To identify which of 15 crystals that contain molybdenum has a band gap of 1.12 eV, within 0.20 eV, candidates are calculated singly with HSE06 in VASP 6.6.1. Prior to these calculations, the structures were relaxed with PBEsol. Each candidate is listed below with its mean atomic mass, which is already known.

```
candidate  structure  mean atomic mass (u)
Na2MoSiO6        R-3                 26.60
Li2HfMoO6         R3                 38.43
CaMoO3        I4/mcm                 36.80
WMoO6           P4cc                 46.97
BaMgWMoO8        I-4                 47.45
WMoSe6          P4mm                 94.20
WMoO5           Amm2                 51.40
W2MoS9          Cmmm                 62.68
WMoO6           P4mm                 46.97
WMo2Si6         C222                 60.47
TiMoN2          P3m1                 42.96
W2MoO9         P-3m1                 50.64
InMo3Se3      P6_3/m                 91.37
V2WMoO10         P-4                 38.69
MoN        rock salt                 54.98
```

Among crystals that contain molybdenum, those with a higher mean atomic mass have mostly had a smaller band gap in earlier results, and the search uses this as a guide.

1. The calculation for Na2MoSiO6, chosen first, gives a band gap of 2.77 eV.
2. This is above the target, so the next candidate has a higher mean atomic mass: WMoO6 (P4cc), with a mean atomic mass of 46.97 u. It gives 1.89 eV.
3. Linear estimation from the last two results places the target near a mean atomic mass of 64.79 u. The closest remaining candidate is W2MoS9, at 62.68 u, which gives 0.00 eV.
4. A straight line through the last two results puts the target at a mean atomic mass of about 53.37 u. Of the remaining candidates, MoN comes nearest (54.98 u) and gives 0.00 eV.
5. The result is too low. The next candidate, W2MoO9, has a lower mean atomic mass (50.64 u) and gives 1.22 eV.

The search ends here, since this crystal meets the target within the tolerance.